**Finding the biaxial strain in the (111) plane at which Cu3AsS4 (P-43m) reaches a target volume per atom**

We want the biaxial strain in the (111) plane at which Cu3AsS4 (P-43m) has a volume per atom of 18.920 Å³. A tolerance of 0.040 Å³ is allowed. The runs use HSE06 in the unnamed code. Only 0, +1, +2 and +3 % can be used as settings.

The search begins at 0 %, where the value is 18.419 Å³.
We try +1 % next, because the value is too low and stretching a crystal usually gives it more volume. The run gives 18.659 Å³.
Draw a straight line through the last two points. It hits the target near +2.1 %. The next run is at +2 % and gives 18.921 Å³.
The tolerance is met, and no further run is needed.

Table of runs, in the order made:

| strain (%) | volume per atom (Å³) |
|---|---|
| 0 | 18.419 |
| 1 | 18.659 |
| 2 | 18.921 |